# Determination of the biaxial strain in the (001) plane that gives LiHf2BiO6 (C2/m) a specified volume per atom

The aim is to determine at which biaxial strain in the (001) plane the volume per atom of LiHf2BiO6 (C2/m) reaches 15.306 Å³, within 0.030 Å³. This is addressed with calculations at the PBE level in VASP. Calculations are available only at -1.6, -0.8, 0, +0.8 and +1.6 %.

The search begins at 0 %, where the result is 15.434 Å³.

Stretching a crystal usually gives it more volume, as is known. As the value so far is too high, the search continues with -0.8 %, which produces 15.299 Å³. This lies within the tolerance, and no further runs are required.